## Finding the uniaxial strain along x that gives ZnO (wurtzite) a chosen volume per atom

The volume per atom of ZnO (wurtzite) is to be brought to 11.13 Å³, within 0.02 Å³, by choosing the uniaxial strain along x. LDA calculations in the unnamed plane-wave code are used. Calculations are available only at -3, -2.4, -1.8, -1.2, -0.6 and 0 %.

The first run is made at 0 %. The result is 11.33 Å³. The result so far was too high. Since stretching a crystal usually gives it more volume, the next run used −1.8 %. It gave 11.13 Å³. The value is within the tolerance of the target, so the search stopped.